### Locating the pressure at which NiRuSi4 (R-3m) reaches a set lattice parameter a

We search for the pressure that brings the lattice parameter a of NiRuSi4 (R-3m) to 3.8414 Å, allowing 0.0030 Å, using r2SCAN in VASP 6.6.1. The available runs cover 0, 2.5, 5 and 7.5 GPa and no other settings.

A first run at 0 GPa yields 3.8600 Å. The value so far is too high. Since pressure usually shortens the lattice parameters, the next run moves to 5 GPa. It gives 3.8218 Å. The straight line through the last two results meets the target at roughly 2.4 GPa. Running at the nearest setting, 2.5 GPa, gives 3.8403 Å. Three runs were needed. The final run at 2.5 GPa gives 3.8403 Å, which meets the target.